The question is which of 13 crystals that contain silicon reaches a longitudinal speed of sound of 5.94 km/s, within 0.10 km/s. Candidates are calculated one after another using PET-OMat-S in UPET 0.3.1. The table gives the mean atomic mass of each candidate, known in advance.

```
candidate,structure,mean atomic mass (u)
TaWSi2Ge2,Amm2,94.37
Ti2ZnSi,Pmmm,47.30
ZrHfTi2Si4,Pm,59.72
VPdSi2,Pmc2_1,53.38
Ni2PdRu2Si10,R3m,47.12
SiGe,NiAs type,50.36
Co2Pt2SiGe3,Pm,94.25
Si9C,Imm2,26.48
Si5Sn,P3m1,43.19
MnCuAgSiTe4,I-4,95.60
Sc3AlSi,Pm-3m,37.99
HfTi3Si4Ge4,C2,60.41
Ti4Ni4PtSi2Ge,Pm,62.51
```

In crystals that contain silicon, mean atomic mass is a useful guide, since earlier results mostly pair a higher mean atomic mass with a lower longitudinal speed of sound.

TaWSi2Ge2 is calculated first and gives 5.75 km/s.

To raise the result, the next crystal has a lower mean atomic mass: Co2Pt2SiGe3, at 94.25 u. Its calculation gives 4.81 km/s.

Against the rule of thumb, Co2Pt2SiGe3 moved the result away from the target. So the mean atomic mass is not the only factor. Searching on. Since the value is too low, Ti4Ni4PtSi2Ge is tried next for its lower mean atomic mass of 62.51 u. It gives 5.86 km/s.

The search ends here, with this crystal as the answer.